Effect of pressure on the maximum zone-centre phonon frequency without LO shift of Al2CO (P-6m2)

This section determines the pressure at which Al2CO (P-6m2) has a maximum zone-centre phonon frequency without LO shift of 769.19 cm⁻¹, within 2.00 cm⁻¹, using PBEsol in VASP 6.6.1. Calculations can only be run at 0, 3, 6 and 9 GPa.

Starting at 0 GPa, the calculation yields 754.45 cm⁻¹. A value that is too low, from a first run at an extreme setting, leaves settings on one side only. Next in line was 6 GPa, which gave 781.87 cm⁻¹. According to a straight line through the last two runs, about 3.2 GPa should meet the target. The run at 3 GPa, the closest setting, gives 768.37 cm⁻¹. This lies within the tolerance, and the search ends here.

Listed in the following table are all runs, in the order they were made.

```
pressure (GPa)  max. phonon at Γ, no LO shift (cm⁻¹)
0                                             754.45
6                                             781.87
3                                             768.37
```